Finding a crystal with a given ionisation energy among films with (100) faces

Among 8 films with (100) faces, we look for one with an ionisation energy of 4.6 eV, within 0.1 eV. The ionisation energy is calculated for one candidate at a time with vdW-DF in SIESTA. Before these calculations, each structure was relaxed with another method, PBEsol. The starting point is the band gap of each candidate, which earlier calculations have already supplied:

```
candidate,crystal structure,film,band gap (eV)
SiGe4(100),C2/m,"17.2 Å, H-capped",0.83
MgCd4Te3Se2(100),I-4m2,4.5 Å,2.08
Si2Sn(100),Imma,"6.1 Å, H-capped",1.10
Pb5Te2Se3(100),C2/m,12.7 Å,1.02
Sr2ZrTiO6(100),I4/m,11.2 Å,3.05
SiGeO4(100),P2_1,4.4 Å,4.14
MgSiO3(100),C2/m,6.2 Å,5.08
GaIn2As3(100),I-4m2,8.4 Å,0.99
```

The choice of candidates is guided by what earlier results show for films with (100) faces: a larger band gap usually comes with a higher ionisation energy.

The first candidate is Pb5Te2Se3(100), whose ionisation energy comes out at 4.8 eV. This is too high, so the next candidate should have a smaller band gap: SiGe4(100), with 0.83 eV. It gives 4.6 eV. That result lies within the tolerance, which makes this crystal the one being sought. The search ends after two runs.